## Finding the pressure at which NiCuRu (Imm2) reaches a given density

The problem is to find the pressure at which the density of NiCuRu (Imm2) reaches 10.91 g/cm³, within 0.02 g/cm³. Calculations with LDA in VASP are used to answer it. Calculations are available only at the following settings: 0, 2.5, 5, 7.5 and 10 GPa.

Starting at 0 GPa, we obtain 10.76 g/cm³. We know from physics that pressure raises the density. With the present value too low, the appropriate next setting is 5 GPa, and the calculation there gives 10.97 g/cm³.

From a linear estimate based on the last two runs, the target should be reached at about 3.6 GPa. The run at 2.5 GPa, the nearest possible setting, gives 10.87 g/cm³. Between the neighbouring settings 2.5 GPa and 5 GPa the result passes through the target value 10.91 g/cm³, but neither setting brings it within the tolerance. The best available choice is 2.5 GPa, which gives 10.87 g/cm³. A linear estimate between the two results places the target near 3.5 GPa.

The runs described above are collected in the following table, in the order in which they were carried out.

| pressure (GPa) | density (g/cm³) |
|---|---|
| 0 | 10.76 |
| 5 | 10.97 |
| 2.5 | 10.87 |